**Finding the share of Se replaced by Te that gives Ga4Se3S (Cm) a target mean nearest-neighbour distance**

For Ga4Se3S (Cm), find the share of Se replaced by Te that gives a mean nearest-neighbour distance of 2.471 Å, to within 0.006 Å. You compute each setting with rVV10 in the unnamed plane-wave code. You can run the calculation only at 0, 33.3, 66.7 and 100 %.

The first run, at 0 %, gives 2.457 Å. The first value is too low, and the setting behind it already lies at the edge of the range. The remaining candidates all lie on one side, and 66.7 % comes next. It yields 2.508 Å.

A straight line through the two latest points meets the target at roughly 18 %. At 33.3 %, the nearest setting, the result is 2.489 Å. None of the available settings works. The results for 0 % and 33.3 % enclose the target of 2.471 Å, and both lie outside the tolerance. Of the two, 0 % comes closest with 2.457 Å. A linear estimate places the target at about 15 %.